## Biaxial strain in the (100) plane as a control on the in-plane stress of LaZnPO (P4/nmm)

The task: find the biaxial strain in the (100) plane at which LaZnPO (P4/nmm) has an in-plane stress of -1.756 GPa, within 0.200 GPa. We calculate with r2SCAN in VASP. We treat the settings as a discrete list: -1, -0.5, +0.5 and +1 %. A run at any value outside this list is not possible.

At +0.5 %, our first run yields 0.845 GPa.

The value so far is too high. Since more stretching needs more tensile stress, we move to -0.5 %, which gives -0.867 GPa.

If we draw a straight line through the last two results, it hits the target near -1.02 %. At -1 %, the nearest setting, we obtain -1.794 GPa.

The result matches -1.756 GPa within the tolerance, which ends the search.